Our goal here: a film height of 6.20 Å for ZrHfSeS3O2 (single layer), within 0.01 Å, by choosing the right biaxial strain in its plane. All runs are done with LDA in VASP. Calculations are limited to this set: -2, -1, 0, +1 and +2 %.

The first setting is 0 %, which gives 6.16 Å. Too low so far. To see which way the value moves, we try +2 % and get 6.07 Å. Fitting a straight line to the last two points gives about −0.9 %. The closest setting we can use is −1 %, with a result of 6.20 Å. This is within the tolerance of the target, so the search stops here.